# Adjustment of strain along [001] under uniaxial stress to reach a specified density for CoNiCu2 (Imm2)

This search addresses the strain along [001] under uniaxial stress at which CoNiCu2 (Imm2) attains a density of 8.891 g/cm³ (tolerance 0.007 g/cm³), using SevenNet 0.13.0 at the SevenNet-0 level. No settings other than -1.5, 0, +1.5 and +3 % were available for the calculations.

The search is started at 0 %, where 8.989 g/cm³ is obtained.

The current value was too high. Given that stretching a crystal usually lowers its density, a run at +3 % was carried out, and 8.893 g/cm³ was found.

The result falls within the tolerance, and the search was terminated at this point.